# Searching crystals of two elements for a chosen band gap

Among 12 crystals of two elements, we look for a band gap of 1.170 eV, within 0.060 eV. Calculations with r2SCAN+D3(BJ) in GPAW 26.7.0 handle one candidate at a time. The formation energy of every candidate is known from previous calculations. Here they are.

```
candidate	structure	formation energy (eV/atom)
In2Te5	Cmc2_1	-0.3093
MoSe2	P6_3/mmc	-0.7609
GeP	R3m	-0.0155
SnP	R3m	0.0153
GeS2	P4_2/nmc	-0.4565
GaN	zinc blende	-0.6507
InS	P-6m2	-0.7675
WS3	P4/ncc	-0.4969
BiI	P6_3/mmc	0.3679
HgBr	rock salt	-0.3634
TaSe5	Cmcm	-0.4366
MoS3	P4/ncc	-0.5487
```

The choice of candidates draws on a trend seen in crystals of two elements. There, a higher formation energy mostly goes with a smaller band gap.

1. The search opens with WS3. Its band gap is 1.104 eV.
2. That is too low, so the next candidate should have a lower formation energy. The choice is MoS3, whose formation energy is -0.5487 eV/atom. It gives 1.139 eV.

It lies within the tolerance, so this is the crystal that was sought. The search took two runs.